### Crystals of space group C2/m: selection by band gap

Among 10 crystals of space group C2/m, one is sought whose band gap equals 2.4 eV within 0.1 eV. Each candidate is calculated in turn with PBE+D3 in GPAW 26.7.0. All structures had first been relaxed using PBE, and these calculations start from the relaxed geometries. The mean atomic mass of each candidate is already known and is listed in the table below.

| candidate | mean atomic mass (u) |
|---|---|
| Cs4LiAgBi2 | 133.1 |
| BaSnP2O8 | 37.2 |
| Li2Al3AgO6 | 24.9 |
| CdSnO3 | 55.8 |
| MgGeO3 | 29.0 |
| MgSiO3 | 20.1 |
| AlGaSe3 | 66.7 |
| Ga2O3 | 37.5 |
| ZnGa4CdO8 | 41.8 |
| Ba3Cd2Sb4 | 124.9 |

The choice is guided by earlier results for crystals of space group C2/m, in which a higher mean atomic mass was mostly accompanied by a smaller band gap. Starting with ZnGa4CdO8, the search obtains a band gap of 0.7 eV. Because the last result is too low, the search moves to a crystal with a lower mean atomic mass, namely MgSiO3 (20.1 u). The result is 4.4 eV. The last two results, joined by a straight line, indicate a mean atomic mass of about 31.8 u. The next candidate is therefore MgGeO3, whose mean atomic mass of 29.0 u is closest, and the calculation gives 2.3 eV. After three runs, MgGeO3 is found to meet the target, with a calculated value of 2.3 eV.